Among 10 films that contain gallium, which one comes to an ionisation energy of 5.45 eV, within 0.03 eV? To find out, HSE06 calculations are run in VASP, one crystal at a time. All structures used here come from an earlier relaxation with PBE. For each candidate, the band gap is already available from earlier work. The table lists them.

```
candidate         crystal structure                     film  band gap (eV)
GaCuSe2(110)                  I-42d                    8.0 Å           2.00
GaP(110)                zinc blende                   11.7 Å           1.88
Al2GaAs2P(010)                 Imm2                   12.0 Å           1.78
AlGa2B2P5(11-20)                R3m                    7.2 Å           1.66
Ga3As2P(010)                   Imm2                   18.0 Å           1.70
AlGa2As3(11-20)                P3m1                   10.2 Å           1.45
AlGa2Sb2As(010)                Imm2                    8.6 Å           1.40
GaInSb2(11-20)                 P3m1                    9.1 Å           1.47
YSc2GaN4(110)                     –  10 Å, Ga at the surface           0.93
GaIn2Sb2As(010)                Imm2                    6.7 Å           0.58
```

The choice is guided by a trend seen earlier for films that contain gallium. Those with a larger band gap mostly show a higher ionisation energy. For GaIn2Sb2As(010), the first candidate, the result is 4.96 eV. Too low, so a larger band gap is wanted next. AlGa2Sb2As(010), with 1.40 eV, gives 5.09 eV. The value falls short, so the next choice is GaCuSe2(110), with a larger band gap of 2.00 eV. It comes out at 5.88 eV. A straight line through the last two results puts the target at a band gap of about 1.67 eV. Of the crystals left, AlGa2B2P5(11-20) comes nearest, at 1.66 eV, and gives 5.76 eV. Since the value lies above the target, we take AlGa2As3(11-20), whose band gap is smaller at 1.45 eV. Its result is 5.51 eV. The runs are finished, with no crystal reaching the target. The search rule and the results collected so far suggest a band gap between 1.40 eV and 1.45 eV. Among the candidates not yet tried, none falls between these two values. The best result came from AlGa2As3(11-20), at 5.51 eV.